Using MACE-MPA-0 in MACE 0.3.16, candidates from 10 crystals of space group R-3m are calculated one after another until one has a maximum zone-centre phonon frequency without LO shift of 495.84 cm⁻¹, within 10.00 cm⁻¹. Known volume per atom of the candidates, from earlier calculations, is listed below.

| candidate | volume per atom (Å³) |
|---|---|
| Zn2TeSe | 21.479 |
| Ta3Sb2 | 20.625 |
| InAlN2 | 10.725 |
| RbBiSe2 | 33.086 |
| MgPd4O8 | 12.955 |
| TiTaN2 | 10.099 |
| BeAu4S6 | 23.064 |
| Pb7Se5S2 | 29.363 |
| LiMnS2 | 15.957 |
| BaSnTe2 | 38.417 |

Earlier results show a pattern for crystals of space group R-3m. Those with a larger volume per atom mostly have a lower maximum zone-centre phonon frequency without LO shift, which guides the next pick. Zn2TeSe is run first and yields 151.82 cm⁻¹. Too low. Next comes TiTaN2, with a smaller volume per atom of 10.099 Å³, giving 499.20 cm⁻¹. With this result the search is complete: this crystal meets 495.84 cm⁻¹.